For GaAlAs2 (P-4m2), which biaxial strain in the (110) plane gives a minimum direct gap of 1.010 eV? A result within 0.007 eV counts. We find out with PBEsol in GPAW. The calculations can be done at -1.2, 0, +1.2 and +2.4 %. No other settings are available.

The first run, at 0 %, gives 0.994 eV. Too low. We do not yet know which way the setting should move. A second run at +2.4 % gives 0.695 eV. The value moved away from the target. We turn around and try -1.2 %. It gives 1.011 eV. That falls within the tolerance. We are done after three runs. Between the runs, interpolation gives about -1.13 % for exactly 1.010 eV.

All the runs above are gathered in the next table. The order is the order in which they were run.

```
strain (%),minimum direct gap (eV)
0,0.994
2.4,0.695
-1.2,1.011
```